Finding the biaxial strain in the (0001) plane that gives Ti4CN3 (R-3m) a target density

At which biaxial strain in the (0001) plane does the density of Ti4CN3 (R-3m) come to 5.51 g/cm³, within 0.02 g/cm³? This was determined from PBEsol calculations in VASP. The available settings are limited to -3, -1.5, 0, +1.5 and +3 %.

The first run, at 0 %, gives 5.39 g/cm³. The value so far is too low. Since stretching a crystal usually lowers its density, the next run uses -3 %, which gives 5.62 g/cm³. The linear estimate based on the last two points is about -1.6 %. Since -1.5 % is the nearest setting that can be used, it was run next and yields 5.50 g/cm³. This falls within the tolerance, so the search is complete after three runs.